MgO (rock salt): band gap against shear strain between [001] and [110]

The shear strain between [001] and [110] giving MgO (rock salt) a band gap of 4.50 eV (within 0.01 eV) is sought. Each run uses PBEsol+D3(BJ) in SIESTA 5.4.2. Runs are available only at 0, +1.5, +3 and +4.5 %.

At 0 %: 4.69 eV. Result of the first run is above the target. That run already sat at the limit of the range, so the search can only move one way. +3 % gives 4.56 eV. A line through the last two results gives about +4.4 %. Nearest setting is +4.5 %, result 4.49 eV. This is within the tolerance around the target of 4.50 eV, so the search ends here after three runs.